Dependence of the in-plane stress of CdTe (rock salt) on biaxial strain in the (110) plane

The biaxial strain in the (110) plane at which the in-plane stress of CdTe (rock salt) reaches -1.4 GPa, within 0.1 GPa, is determined from r2SCAN calculations performed with VASP 6.6.1. The accessible settings were limited to -1.5, -0.75, +0.75 and +1.5 %, and no intermediate values were considered.

An initial run at -0.75 % yields -0.7 GPa. -1.5 % was tried next, because the value so far was too high and more stretching needs more tensile stress. It gave -1.4 GPa. The result falls within the tolerance, and the search was terminated at this point.